The question is which of 8 films that contain nitrogen has a work function of 3.366 eV, within 0.040 eV. We calculate the work function with PBE in VASP 6.6.1, one candidate at a time. Earlier calculations already give the mean nearest-neighbour distance for every candidate. These values are collected here.

| candidate | crystal structure | film | mean nearest-neighbour distance (Å) |
|---|---|---|---|
| HfMoCN(11-20) | P3m1 | 6.0 Å | 2.08 |
| FeN(110) | zinc blende | 10.5 Å | 1.80 |
| Ti3VCN(100) | Imm2 | 8.1 Å | 2.01 |
| ZrN(10-10) | NiAs type | 11.1 Å | 2.25 |
| Sc2TaNbN4(11-20) | P-6m2 | 7.7 Å | 2.10 |
| Zr4C3N(11-20) | R-3m | 5.0 Å | 2.27 |
| TaN(10-10) | NiAs type | 10.1 Å | 2.17 |
| VWN2(10-10) | P-3m1 | 7.3 Å | 2.05 |

Within films that contain nitrogen, earlier results link a larger mean nearest-neighbour distance to a smaller work function in most cases. This relation shapes the choice of candidates.

1. We started with TaN(10-10), which gives 4.376 eV.
2. The result is above the target, which points to a crystal with a larger mean nearest-neighbour distance. Next is Zr4C3N(11-20) (2.27 Å), giving 3.347 eV.

This crystal is the one we were looking for, so the search stops here.